The aim was to find the biaxial strain in the (110) plane at which the mean nearest-neighbour distance of Ge (Ia-3) reached 2.389 Å, within 0.001 Å. This was determined by calculations with Tersoff in LAMMPS. The calculations were restricted to -1.5, 0, +1.5 and +3 %, and no other settings were available.

The first run, at 0 %, gave 2.397 Å.

The current value was too high, and because stretching a crystal usually moves its atoms apart, the search turned to the side this implied. At -1.5 % the result was 2.389 Å.

This value satisfied the tolerance set for the target, and the search finished after two runs in total.